### Search over strain along [11-20] under uniaxial stress for a set volume per atom in AlInCu2Se4 (P-3m1)

For AlInCu2Se4 (P-3m1), the strain along [11-20] under uniaxial stress is varied until the volume per atom comes within 0.010 Å³ of 25.241 Å³. All runs use PBE in GPAW. Only 0, +0.75, +1.5 and +2.25 % can be used as settings.

The search starts at 0 %. The result there is 24.965 Å³.

The last result was too low. The choice of the next setting follows from the fact that stretching a crystal usually gives it more volume. That setting is +1.5 %. It yields 25.153 Å³.

A straight line through the last two runs reaches the target at about +2.20 %. The nearest available setting is +2.25 %. It gives 25.245 Å³.

That is within the allowed distance from 25.241 Å³. The search is complete.